At what biaxial strain in the (001) plane does the in-plane stress of MgZn3O4 (Pmm2) come to −0.745 GPa, within 0.100 GPa? To answer this, we ran calculations with MACE-MPA-0+D3(BJ) in MACE at a sequence of settings. The calculations could only be carried out at -1.5, -0.75, +0.75 and +1.5 %, so the answer has to be read from these settings.

The first run, at +1.5 %, gave 1.235 GPa. Since more stretching needs more tensile stress, and the value found so far was too high, the search shifted to −0.75 %, where the result was −0.751 GPa. This lies within the tolerance, so the search ended here after two runs.